For As2Se3 (single layer), which share of Se replaced by S gives a lattice parameter b of 11.896 Å, within 0.040 Å? Each run is a PBE calculation in GPAW. Runs can be made only at 0, 33.3, 50, 83.3 and 100 %. Settings in between cannot be run.

At 0 %, the first run gives 12.080 Å.

The first run used a setting at one end of the range. Its result was too high. Only settings on one side remain. The next run uses 50 % and gives 11.718 Å.

A straight line through the last two runs reaches the target at about 25 %. The nearest available setting is 33.3 %. It gives 11.909 Å.

The target was 11.896 Å. This result is within the tolerance, so the search ends.

All runs are collected below. They appear in the order in which they were made.

\begin{tabular}{lr}
\hline
share replaced (\%) & b (Å) \\
\hline
0 & 12.080 \\
50 & 11.718 \\
33.3 & 11.909 \\
\hline
\end{tabular}